### Pressure as a control on the maximum zone-centre phonon frequency without LO shift of HfC (rock salt)

This section traces a search for the pressure at which the maximum zone-centre phonon frequency without LO shift of HfC (rock salt) equals 469 cm⁻¹, within 2 cm⁻¹, based on PBE calculations performed in Quantum ESPRESSO 7.5. Calculations are available only at the following settings: 0, 4, 8 and 12 GPa.

We begin at 0 GPa, where the calculation yields 426 cm⁻¹. A value that is too low at the very end of the range leaves only one direction open. The search accordingly moves to 4 GPa, where the result is 441 cm⁻¹.

Fitting a straight line to the last two results gives an estimate of about 11.5 GPa. The nearest available choice is 12 GPa, where the calculation returns 469 cm⁻¹. That result is close enough to the target, so no further runs are needed. In total the search took three runs.